**Lattice parameter c of Al2AsP (R3m) as a function of pressure**

The aim is to find the pressure at which Al2AsP (R3m) has a lattice parameter c of 18.8465 Å, within 0.0400 Å. The lattice parameter c is calculated with LDA in GPAW. The available settings are limited to 0, 1.5, 3 and 6 GPa.

We start at 0 GPa, which gives 19.1779 Å. Given that pressure usually shortens the lattice parameters and that the present value is too high, the next run uses 1.5 GPa. Its result is 19.0664 Å.

This step was in the right direction but too short. Continuing to 3 GPa gives 18.9630 Å. A straight line through the last two runs reaches the target at about 4.7 GPa. The nearest available setting is 6 GPa, which gives 18.7756 Å. No setting meets the target. The target lies between the results for the neighbouring settings 3 GPa and 6 GPa, but neither is within the tolerance. The closest is 6 GPa, with 18.7756 Å. Linear interpolation between the two results reaches 18.8465 Å at about 4.9 GPa.